Target: a mean nearest-neighbour distance of 2.03 Å, with a tolerance of 0.02 Å. Candidates: 12 crystals that contain iron. Each is calculated in turn with PBEsol in GPAW. Here are the candidates with their known mean atomic masses:

| candidate | mean atomic mass (u) |
|---|---|
| FeAsS (P2_1/c) | 54.28 |
| FeRu3 (P6_3/mmc) | 89.76 |
| TaFeO4 (Cmm2) | 50.13 |
| Fe2CoMo3B3 (Amm2) | 54.54 |
| Fe4Co2SiGe (P-4m2) | 55.25 |
| Fe3Co2Pt (P4/mmm) | 80.08 |
| MnFe3 (P-6m2) | 55.62 |
| Fe3GeC2 (P6_3/mmc) | 44.03 |
| Li4Fe4SbAsP2 (I4mm) | 42.48 |
| BaFe2P2Br2 (C2/m) | 67.25 |
| FeCo4 (C2/m) | 58.32 |
| MnFePt2 (Pmmm) | 125.24 |

Among crystals that contain iron, a higher mean atomic mass has mostly gone with a larger mean nearest-neighbour distance in earlier results, and this guides which candidate we try.

The calculation for FeRu3, our first candidate, gives a mean nearest-neighbour distance of 2.56 Å. The value is above the target. A lower mean atomic mass is therefore sought, and Fe3GeC2 (44.03 u) is calculated next, giving 2.02 Å. This crystal meets the target, and the search ends after two runs.